This memo tracks a search over 11 crystals that contain gallium. Target formation energy: -0.29 eV/atom, within 0.04 eV/atom. Runs use r2SCAN in GPAW 26.7.0, one crystal at a time. The search starts from the known mean atomic mass of each crystal, listed here.

| candidate | structure | mean atomic mass (u) |
|---|---|---|
| GaAu | Cmmm | 133.3 |
| KGaIn2 | F-43m | 84.6 |
| KGaF4 | I-4m2 | 30.8 |
| AlGa3Cd2Se8 | C2 | 78.1 |
| Ga2InSb3 | P3m1 | 103.3 |
| GaAg2 | P-62m | 95.2 |
| Ca5Ga2As6 | Pbam | 60.7 |
| GaInSbAs | Pmm2 | 95.3 |
| GaIn3Tl4C6 | Pm | 93.1 |
| GaN | rock salt | 41.9 |
| Al2Ga3Sb4As | Cm | 82.5 |

Earlier results on crystals that contain gallium are used here. In that group, the formation energy is mostly higher where the mean atomic mass is higher.

Start: AlGa3Cd2Se8, with a formation energy of -0.81 eV/atom.

The result is below target. We move to a higher mean atomic mass and pick GaIn3Tl4C6 (93.1 u). Result: 1.16 eV/atom.

Linear estimate from the last two results: mean atomic mass near 82.1 u. Closest remaining candidate: Al2Ga3Sb4As, at 82.5 u. Result: -0.30 eV/atom.

This crystal fits the target -0.29 eV/atom. The search ends here, after three runs.